### Screening crystals of space group P1 by band gap

Our search covers 16 crystals of space group P1. The target is a band gap of 4.618 eV with a tolerance of 0.200 eV. Each step is one calculation with r2SCAN in GPAW 26.7.0. The crystal structures were relaxed beforehand with PBEsol, a different method from the one used for these values.

We start from what is known. The following table lists the mean atomic mass of each candidate.

| candidate | mean atomic mass (u) |
|---|---|
| TiSi2GeN4O2 | 26.5 |
| SiSnSe2S2 | 61.5 |
| NaLiLa2Ti4O12 | 34.6 |
| Al4GaAs2P3 | 42.0 |
| AlGa3Pb2O8 | 55.6 |
| Al3GaPb2O8 | 49.5 |
| Si2AsP3O14 | 22.4 |
| Al2GaAs2P | 50.8 |
| Cd2GeSnP4 | 67.5 |
| Ge2SnPbSe2S2 | 86.7 |
| Al2Ga4PN5 | 36.2 |
| GeSnSeS3 | 61.1 |
| SiSeS | 46.4 |
| AlGa2In2As5 | 77.1 |
| AlGa6InAs4P4 | 61.5 |
| AlGa10SbP12 | 50.7 |

In earlier results for crystals of space group P1, crystals with a higher mean atomic mass mostly show a smaller band gap. The choice of candidate follows this trend.

First in line is AlGa6InAs4P4. The calculated band gap is 1.557 eV.

Too low. To bring the value up, we move to a lower mean atomic mass. The next candidate is Si2AsP3O14 with 22.4 u, and it gives 4.611 eV.

This is within the tolerance of the target, so this crystal is the one we were looking for.